# Finding the biaxial strain in the (11-20) plane that sets the density of TiCo6Ge6 (P6/mmm)

We look for the biaxial strain in the (11-20) plane that brings the density of TiCo6Ge6 (P6/mmm) to 8.20 g/cm³. A deviation of 0.02 g/cm³ is allowed. The method is MACE-MPA-0, in MACE. We can run the calculation at -2, -1, 0, +1 and +2 % only.

The calculation at 0 % comes first. It gives 8.14 g/cm³. At this point the value is too low. The next setting follows from a known fact: stretching a crystal usually lowers its density. So we take -2 %. This gives 8.33 g/cm³. A straight line through the last two runs reaches the target at about -0.6 %. The nearest available setting is -1 %. It gives 8.23 g/cm³. The target 8.20 g/cm³ lies between the results for -1 % and 0 %. Neither result is within the tolerance. The closest is -1 %, with 8.23 g/cm³. A straight line between the two results reaches the target at about -0.7 %.